**Finding the share of Nb replaced by V that gives TaNb5N6 (P-62m) the volume per atom we want**

The question was at which share of Nb replaced by V the volume per atom of TaNb5N6 (P-62m) reaches 8.706 Å³, within 0.090 Å³. I answered it with PET-OMAD-S calculations in UPET 0.3.1. For the setting itself, the options are limited to 0, 20, 60, 80 and 100 %.

The first run, at 20 %, gave 10.123 Å³. Since the value was too high and a single run gives no direction, I tried 60 % next and got 9.437 Å³.

Still short of the target after a step the right way, I tried 80 %, which gave 9.073 Å³. The step was in the right direction but too short, so the next run was at 100 %, giving 8.696 Å³. With that, the target of 8.706 Å³ is met within the tolerance, and the search is done.